Finding the thickness of a film with (100) faces at which SnO2 (P4_2/mnm) reaches a chosen mean nearest-neighbour distance

For SnO2 (P4_2/mnm), the question is what thickness of a film with (100) faces gives a mean nearest-neighbour distance of 2.036 Å, within 0.001 Å. Runs at different settings were calculated in UPET with PET-OMAD-S. Only a fixed set of settings is available for the runs, namely 4.8, 7.2, 9.5 and 11.9 Å.

At 7.2 Å, the first calculation gives 2.029 Å.

The value is below the target. Since a single run does not show the direction, a second run at 11.9 Å is needed, and it gives 2.043 Å.

Since the target falls between the values at 7.2 Å and 11.9 Å, a run is made at 9.5 Å, which lies in between. This gives 2.036 Å.

This result is close enough to the target of 2.036 Å, and the search stops after three runs.